AlN (zinc blende): adjusting biaxial strain in the (111) plane to reach a given minimum optical phonon frequency

At what biaxial strain in the (111) plane does the minimum optical phonon frequency of AlN (zinc blende) reach 631.27 cm⁻¹, within 3.00 cm⁻¹? We answer this with PBEsol calculations in the unnamed plane-wave code. We can carry out calculations at -2, -1, +1 and +2 %, and at no other settings.

We started at +2 %, which gives 610.98 cm⁻¹. Starting from an extreme setting gave a value below the target. That leaves only the settings on one side, and -1 % comes next, at 658.73 cm⁻¹. Linearly, the target should lie near +0.7 %. The closest setting available is +1 %, and it gives 630.13 cm⁻¹. Close enough to 631.27 cm⁻¹, so the search is complete.

Every run mentioned above appears in the table that follows, listed in order of calculation.

```
strain (%)	min. optical phonon at Γ (cm⁻¹)
2	610.98
-1	658.73
1	630.13
```